## Setting the density of Mn2FeSnC (P4/mmm) by adjusting the strain along [100] under uniaxial stress

Question: at which strain along [100] under uniaxial stress does the density of Mn2FeSnC (P4/mmm) reach 8.241 g/cm³, within 0.010 g/cm³? Calculations with PBE in VASP 6.6.1 answer it. Settings are limited to -1.5, 0, +1.5 and +3 %.

The search starts at 0 %, which gives 8.411 g/cm³. Because stretching a crystal usually lowers its density, a value that is too high points to +3 % as the next setting. It gives 8.245 g/cm³. The target, 8.241 g/cm³, is reached within tolerance, so the search ends here after two runs.